The aim is to find the biaxial strain in the (0001) plane at which HfB2 (P6/mmm) has a volume per atom of 9.853 Å³, to within 0.020 Å³. Calculations were carried out with LDA in SIESTA 5.4.2. Calculations are available only at 0, +0.8, +1.6 and +2.4 %.

The value obtained at 0 %, the starting point, is 9.513 Å³. The result up to this point is too low. Given that stretching a crystal usually gives it more volume, the setting +0.8 % is taken next, and it gives 9.622 Å³.

A linear estimate from the last two results places the target near +2.50 %, so the next run is made at +2.4 %, yielding 9.842 Å³. This value meets the target within the tolerance, and the search is therefore complete.